Finding a crystal with a set minimum direct gap among crystals that contain zirconium

The question is which of 12 crystals that contain zirconium has a minimum direct gap of 4.99 eV, within 0.09 eV. I answer it by calculating the candidates one after another with HSE06 in VASP. The starting point was a set of structures relaxed earlier with r2SCAN. The mean atomic mass of each candidate is already known and is listed below.

```
candidate    structure  mean atomic mass (u)
Zr3HfO8           Amm2                 48.35
ZrGeO4          I4_1/a                 37.98
ZrSe2           P2_1/c                 83.06
Zr2GeSnO8          I-4                 41.81
CaZrAl2O6          R32                 28.13
ZrHfSi2O8           Pm                 37.82
ZrO2          fluorite                 41.07
BaSr2Zr3O9       P-3m1                 48.68
ZrTiSnPb3O9         Cm                 68.23
ZrHfTi2O8         C222                 41.12
ZrTiPb2O6         Amm2                 64.95
Cs2ZrZn3F12       R-3m                 43.40
```

I used a trend from earlier results for crystals that contain zirconium. Those with a higher mean atomic mass mostly have a smaller minimum direct gap. First I calculated ZrTiPb2O6, and the minimum direct gap is 3.90 eV. The value is too low. So the next pick is BaSr2Zr3O9, whose mean atomic mass is lower, at 48.68 u. It gives 5.04 eV. This crystal meets the target of 4.99 eV, and I stopped the search here.